Using PBEsol in VASP, we looked for the share of S replaced by Se at which the formation energy of FeCo8S8 (Fm-3m) equals -0.61 eV/atom to within 0.01 eV/atom. The settings open to us are 0, 37.5, 50, 75 and 100 %, and no runs are possible in between.

At 100 %, the first calculation yields -0.33 eV/atom.
The first run used the setting at the very end of the range, and its result came out too high. That leaves only the settings on one side of it, so the next run used 75 %, which gave -0.39 eV/atom.
Since the last run approached the target without reaching it, we move on to 50 % and obtain -0.44 eV/atom.
The last step went the right way but not far enough, so the next run goes further, to 0 %. It gives -0.61 eV/atom.
That is close enough to the target of -0.61 eV/atom, and no further runs are needed.